Aim of this experiment: find the thickness of a film with (110) faces that brings the minimum direct gap of CdS (zinc blende) to 2.35 eV (tolerance 0.02 eV). Method: HSE06@PBE, as implemented in GPAW. We took the crystal structures from an earlier relaxation with PBEsol. The runs can only be carried out at the following settings: 6.2, 10.3, 14.4 and 18.5 Å.

We start at 6.2 Å and obtain 2.68 eV. The first run used a setting at one end of the available range, and its result came out too high. Only settings on one side are left to try, so the next run uses 10.3 Å. It gives 2.48 eV. Since the last step moved toward the target but fell short, we continue in the same direction to 18.5 Å, which yields 2.27 eV. Since the results at 10.3 Å and 18.5 Å bracket the target, the next run is at 14.4 Å, in between. Result: 2.35 eV. That is close enough to the target, and no further run is needed.